**A target surface energy among films that contain lanthanum**

We have 12 films that contain lanthanum and want the one whose surface energy is 0.981 J/m², give or take 0.030 J/m². Using PET-MAD-S 1.6 in UPET, we compute the surface energy candidate by candidate. Here is the mean nearest-neighbour distance for each candidate, taken from earlier calculations.

| candidate | crystal structure | film | mean nearest-neighbour distance (Å) |
|---|---|---|---|
| LaNi2Si(11-20) | R-3m | 8.0 Å | 2.45 |
| Ac3La(111) | Cu3Au type | 9.4 Å | 3.83 |
| SrLaBi(100) | I4/mmm | 7.3 Å | 3.39 |
| LaSbTe(100) | P4/nmm | 4.4 Å | 3.03 |
| La2S2O(010) | Pnma | 6.1 Å | 2.50 |
| LaYO3(11-20) | P3m1 | 7.6 Å | 2.22 |
| La2Se2S(11-20) | P-6m2 | 4.6 Å | 2.81 |
| LaInPt(10-10) | P-62m | 20.2 Å | 2.91 |
| La2Sn(10-10) | P6_3/mmc | 19.7 Å | 3.23 |
| La2CdPd4Pb(10-10) | P-3m1 | 8.1 Å | 2.78 |
| LaPdRuSn2(100) | I-4m2 | 6.7 Å | 2.68 |
| LaSi(010) | Pnma | 7.9 Å | 2.74 |

Earlier results for films that contain lanthanum show that those with a larger mean nearest-neighbour distance mostly have a lower surface energy. We use this to guide the choice.

Our first calculation, for La2CdPd4Pb(10-10), gives 1.298 J/m².

The value is too high. Going to a larger mean nearest-neighbour distance, the next candidate is La2Sn(10-10) at 3.23 Å, giving 0.969 J/m².

So this is the crystal we wanted, and the search ends here.